Among 10 films that contain tellurium, one was sought with an ionisation energy of 4.45 eV, within 0.06 eV. The HSE06@PBE calculations, run in GPAW, took one candidate at a time. The structures used here had first been relaxed with r2SCAN. Earlier calculations had already given the band gap of each candidate, as listed below.

```
candidate         crystal structure    film  band gap (eV)
BaTeS2(100)                 P-42_1m   7.2 Å            2.3
MgZnTe2(11-20)                  R3m   6.6 Å            2.7
Cd3TeSeS(100)                  Imm2   4.4 Å            2.4
Zn2HgTe3(11-20)                P3m1   8.8 Å            2.0
TlAgTe(010)                    Pnma   7.3 Å            1.3
AuTeI(001)                   P2_1/c  14.3 Å            1.7
Ag4TeSe(010)                     Pc   8.7 Å            1.1
MgPb2Te2Se(110)                I4mm  12.6 Å            1.0
BeCd4Te3Se2(010)                 Cm   6.5 Å            2.3
Pb2TeSe(001)                   C2/m  21.8 Å            0.9
```

Previous calculations on films that contain tellurium had shown a tendency for the ionisation energy to be higher when the band gap was larger. That tendency guided which candidate came next.

First came Zn2HgTe3(11-20), and its ionisation energy turned out to be 5.58 eV.

With the result too high, the next pick was MgPb2Te2Se(110), whose band gap was smaller at 1.0 eV. It gave 4.69 eV.

Too high, and the search moved to a smaller band gap, choosing Pb2TeSe(001) (0.9 eV), which gave 4.35 eV.

Here the trail went cold. The wanted crystal, going by the results and the rule that had shaped the search, needed a band gap between 0.9 eV and 1.0 eV. Every candidate still waiting to be tried fell outside those bounds. Of all the crystals computed, Pb2TeSe(001)'s value of 4.35 eV had been the closest.